Which of 9 crystals of two elements has a longitudinal speed of sound of 6.2 km/s, within 0.2 km/s? The longitudinal speed of sound is calculated for one candidate at a time, with PBE+D4 in VASP.

The mean nearest-neighbour distance of every candidate is known from earlier calculations. We list them below.

```
candidate    structure  mean nearest-neighbour distance (Å)
GaP        zinc blende                                 2.35
AlSb       zinc blende                                 2.66
CsBr         rock salt                                 3.65
InP        zinc blende                                 2.55
GaAs          wurtzite                                 2.45
GaAs       zinc blende                                 2.45
CsI          rock salt                                 3.86
AlP        zinc blende                                 2.36
AlAs          wurtzite                                 2.45
```

Earlier results for crystals of two elements show a trend. Those with a larger mean nearest-neighbour distance mostly have a lower longitudinal speed of sound. We use this to guide the choice.

The search begins with AlSb. Its longitudinal speed of sound is 4.7 km/s. The result is below the target. The next choice is GaP, with a smaller mean nearest-neighbour distance of 2.35 Å. It gives 6.1 km/s. The value fits the target within the tolerance. The search ends after two runs.